Using the unnamed code with r2SCAN, we calculate the maximum zone-centre phonon frequency without LO shift of one candidate at a time until one of the 13 crystals of three elements comes within 20 cm⁻¹ of 141 cm⁻¹. Earlier calculations provide the mean nearest-neighbour distance for all candidates, listed here.

```
candidate          mean nearest-neighbour distance (Å)
Hg4SeS3 (P3m1)                                   2.580
TiTaSi (P3m1)                                    2.686
Al2CoO4 (spinel)                                 1.919
PdPtSi2 (P2_1/m)                                 2.424
Na4HgP2 (R-3m)                                   2.688
TiAlC2 (P4/mmm)                                  2.147
Ti2VPt (Heusler)                                 2.702
Li2PdO2 (Immm)                                   1.950
TiTaN2 (P-3m1)                                   2.169
ZrTiNi2 (Heusler)                                2.682
AlGaTe5 (I-4)                                    2.706
In2NiAg (F-43m)                                  2.856
Al2SbAs (P-4m2)                                  2.536
```

The search is guided by a trend seen in earlier results for crystals of three elements, where a larger mean nearest-neighbour distance mostly goes with a lower maximum zone-centre phonon frequency without LO shift.

1. For Ti2VPt, our first candidate, the calculation gives 249 cm⁻¹.
2. To bring the result down, we pick a crystal with a larger mean nearest-neighbour distance, namely In2NiAg at 2.856 Å. The calculation gives 151 cm⁻¹.

So this crystal fits the target within the tolerance, and we stop here.